The search looked for a surface energy of 2.878 J/m², within 0.070 J/m², among 15 films with (010) faces that contain molybdenum. Each candidate was calculated in turn in VASP 6.6.1 at the PBEsol level. Values of mean nearest-neighbour distance from earlier calculations were available for all candidates and are given below.

```
candidate	crystal structure	film	mean nearest-neighbour distance (Å)
WMo(010)	Cmmm	4.4 Å	2.5703
TiTaMo2(010)	Imm2	4.4 Å	2.5666
MoP2(010)	Cmc2_1	5.6 Å	2.2797
Ta2WMo2(010)	Fmmm	9.1 Å	2.7033
HfMoAs4(010)	Cm	5.0 Å	2.5356
W3Mo2(010)	Fmmm	4.4 Å	2.5651
Ti3MoN2(010)	Imm2	8.3 Å	2.0069
WMo2(010)	Fmmm	4.4 Å	2.5580
WMoSi4(010)	Cmmm	15.6 Å	2.5585
W3Mo(010)	P2_1/m	4.4 Å	2.5791
Ti2Mo2CN(010)	Imm2	4.2 Å	2.0356
WMo3(010)	Cmmm	4.4 Å	2.5477
Al4RuMo(010)	Cmmm	8.5 Å	2.5510
TaWMo(010)	Fmm2	9.1 Å	2.7090
MnMo(010)	Cmmm	12.7 Å	2.5395
```

Earlier results for films with (010) faces that contain molybdenum showed that those with a larger mean nearest-neighbour distance mostly had a higher surface energy, and this guided the choice of candidates.

First, Ti2Mo2CN(010) was taken, giving a surface energy of 2.168 J/m².

The result was too low, so a crystal with a larger mean nearest-neighbour distance was taken next: HfMoAs4(010), whose mean nearest-neighbour distance is 2.5356 Å. It gave 1.668 J/m².

The result for HfMoAs4(010) moved away from the target, against the rule of thumb, so the mean nearest-neighbour distance was not all that counted. To raise the value, TaWMo(010) was calculated next, its mean nearest-neighbour distance being 2.7090 Å and thus larger. The result was 3.104 J/m².

A straight line through the last two results put the target at a mean nearest-neighbour distance of about 2.6817 Å. Of the remaining candidates, Ta2WMo2(010) came nearest, at 2.7033 Å, and it gave 2.938 J/m².

This crystal matched the target of 2.878 J/m², and the search was ended after four runs.